**Which of the crystals that contain vanadium has the wanted formation energy**

One of 14 crystals that contain vanadium is to be found whose formation energy is -1.62 eV/atom, to within 0.10 eV/atom. PBEsol calculations in VASP 6.6.1 treat one candidate at a time.

Table: mean nearest-neighbour distance for each candidate, from earlier calculations.

| candidate | mean nearest-neighbour distance (Å) |
|---|---|
| MgVAs (Fmm2) | 2.5500 |
| VBeAg2Se4 (I-4) | 2.3281 |
| V2Sn (I4/mmm) | 2.6194 |
| V3CoNi3Si (Pm) | 2.3784 |
| Hf2VN3 (I4/mmm) | 2.1418 |
| ZrV2C3 (I4/mmm) | 2.0500 |
| V2In3As3 (R32) | 2.6395 |
| Ba3VGa3Si2O14 (P321) | 1.8521 |
| V6As5P (P-62m) | 2.4201 |
| V2S5 (I4/mmm) | 2.1789 |
| LuYV2O8 (I-4) | 1.8253 |
| V2Al5 (P4/mbm) | 2.6645 |
| VCr2N3 (P-6m2) | 2.0082 |
| V6NiGe (Pm-3) | 2.3599 |

For crystals that contain vanadium, a larger mean nearest-neighbour distance has mostly gone with a higher formation energy in earlier results, and the choice follows this.

1. The first candidate is V2In3As3. Its formation energy comes out as 0.18 eV/atom.
2. Too high, so next a crystal with a smaller mean nearest-neighbour distance: Hf2VN3, at 2.1418 Å. It gives -1.69 eV/atom.

This is the crystal sought, and the search stops here after two runs.